This section searches 13 crystals of three elements for a band gap of 5.9 eV, with a tolerance of 0.2 eV. We compute the band gap of one candidate after another with PBE0@PBE in GPAW 26.7.0. Before these calculations, we relax the crystal structures with r2SCAN. For every candidate the mean atomic mass is already known. The table gives it.

<table>
<tr><th>candidate</th><th>mean atomic mass (u)</th></tr>
<tr><td>Sn2SeS3 (C2)</td><td>69</td></tr>
<tr><td>SiGeO4 (I4_1md)</td><td>27</td></tr>
<tr><td>TaNbO5 (Pmc2_1)</td><td>51</td></tr>
<tr><td>MgSiP2 (I-42d)</td><td>29</td></tr>
<tr><td>AlGa3S6 (R3)</td><td>43</td></tr>
<tr><td>Ca3H2I4 (I4/mmm)</td><td>70</td></tr>
<tr><td>Zn7HgTe8 (Pm)</td><td>105</td></tr>
<tr><td>Al3SbAs2 (C222)</td><td>59</td></tr>
<tr><td>K2Zn6O7 (P4_2/mnm)</td><td>39</td></tr>
<tr><td>ZrAl2O5 (Cmcm)</td><td>28</td></tr>
<tr><td>TlAgSe (Pnma)</td><td>130</td></tr>
<tr><td>HfSiO4 (I4_1/amd)</td><td>45</td></tr>
<tr><td>TaAlO4 (Cmc2_1)</td><td>45</td></tr>
</table>

The choice of the next candidate follows a trend seen in earlier results for crystals of three elements: a higher mean atomic mass mostly comes with a smaller band gap. We take TaNbO5 first and obtain a band gap of 5.3 eV. This result is too low, so we turn to a crystal with a lower mean atomic mass: AlGa3S6, whose mean atomic mass is 43 u. It gives 2.7 eV. Against the rule of thumb, the result for AlGa3S6 moves away from the target. The mean atomic mass is thus only part of the picture, and we go on. Since the result falls short of the target, the next candidate has a lower mean atomic mass. We take SiGeO4 (27 u) and find 5.9 eV. The crystal therefore satisfies the condition, and the search stops here.